An elastic constant C13 of 133 GPa, to within 4 GPa, is sought among 10 crystals of space group R-3m. Each candidate in turn is calculated with SevenNet-0 in SevenNet.

The table below gives the volume per atom of each candidate, taken from earlier calculations.

| candidate | volume per atom (Å³) |
|---|---|
| NaPd4Sb2 | 20.258 |
| Ni3SnPbS2 | 17.359 |
| KIF2 | 24.301 |
| Sr2NF | 19.368 |
| Sc3AlN4 | 10.653 |
| Al4Cd | 17.938 |
| CoPtRu2Si8 | 14.717 |
| FePd | 13.811 |
| Mg3ZnSi2O8 | 9.776 |
| Zr3Mo2 | 19.654 |

The choice is guided by earlier results for crystals of space group R-3m: within that group, those with a larger volume per atom mostly show a lower elastic constant C13.

For Sr2NF, the first candidate, the elastic constant C13 comes out at 33 GPa. This is too low, so the next candidate has a smaller volume per atom: Sc3AlN4, with 10.653 Å³. It gives 133 GPa. The crystal sought has therefore been found, after two runs.